Calculations with PBE in CP2K are used to establish the biaxial strain in the (100) plane that gives RbBSe3 (P2_1/c) a density of 3.74 g/cm³, to within 0.01 g/cm³. No settings other than -0.8, 0, +0.8 and +1.6 % are available for runs.

Starting at 0 %, the calculation yields 3.78 g/cm³.

Because stretching a crystal usually lowers its density, a value that is too high indicates on which side the search should continue. Accordingly, +0.8 % is tried next, and 3.74 g/cm³ is obtained.

The tolerance is met, and no further runs are needed. In all, two runs were made.